Which volume per atom gives Tl (diamond) a pressure of -0.6 GPa? A deviation of up to 0.1 GPa is accepted. The pressure is calculated with BLYP in VASP. Runs are possible only at 44.67, 46.703, 50.762, 54.823 and 56.853 Å³.

The first setting tried is 50.762 Å³. It yields 0.0 GPa. So far the result is too high. We know that a smaller volume means a higher pressure. That points to 54.823 Å³, which gives -0.6 GPa. That is within the tolerance, so no further run is needed. Total: two runs.